**Adjusting strain along [111] under uniaxial stress to obtain a given volume per atom for Al6Cd4SO12 (I-43m)**

For Al6Cd4SO12 (I-43m), we seek the strain along [111] under uniaxial stress that brings the volume per atom to 15.44 Å³, allowing a deviation of 0.01 Å³. The values come from VASP calculations with PBE. Calculations are available at -3, -2, -1 and 0 % and at no other settings.

Starting at 0 % gives a value of 15.55 Å³.

The value so far is too high. Since stretching a crystal usually gives it more volume, the next setting is -2 %, which gives 15.44 Å³.

This lies within the tolerance of the target, and the search ends after two runs.